This section determines the biaxial strain in the (001) plane that gives SrTe (rock salt) an in-plane stress of 0.9 GPa, within 0.2 GPa, from LDA calculations in VASP 6.6.1. The available settings are limited to -1.6, -0.8, +0.8 and +1.6 %.

The search begins at -0.8 %, which gives -0.9 GPa.

So far the result is too low. From physics, more stretching needs more tensile stress. This points to +0.8 %, and the run gives 0.8 GPa. This lies within the tolerance of the target, and the search ends here.